# Matching a required density within crystals of space group P4/mmm

The question is which of these 15 crystals of space group P4/mmm has a density of 8.8 g/cm³, within 0.3 g/cm³. The density is calculated with PBE in SIESTA, one candidate at a time.

The table below gives the known mean atomic mass of each candidate.

```
candidate	mean atomic mass (u)
BaCaCd2O4	58.28
Co9Ni2Pt	70.24
Al2CuPtRu2	85.79
Mn2ZnCu	59.70
LiZr2GaO6	35.51
Na2ClF	25.11
Al2CuIrRu2	85.31
AgSb	114.81
Na3Ag2	56.94
BaCaZr2O6	45.59
Co2Cu	60.47
Na2CuBiF6	43.25
TaCo2Ir	122.76
MgTi	36.09
BaCaHf2O6	63.04
```

In earlier results for crystals of space group P4/mmm, the mean atomic mass and the density mostly rise together. A higher mean atomic mass therefore points to a higher density, and that guides the choice. Starting with BaCaZr2O6, the calculated density is 5.2 g/cm³. To bring the value up, the next candidate has a higher mean atomic mass: Co9Ni2Pt (70.24 u). The result is 10.2 g/cm³. Drawing a straight line through the last two results gives a mean atomic mass of roughly 63.34 u. The closest remaining match is BaCaHf2O6 at 63.04 u, with a result of 7.3 g/cm³. The closest we got was 10.2 g/cm³ for Co9Ni2Pt. Based on the computed values and the rule the search followed, the mean atomic mass we are looking for should lie between 63.04 u and 70.24 u. There is no untried candidate in that range, so the search stops here.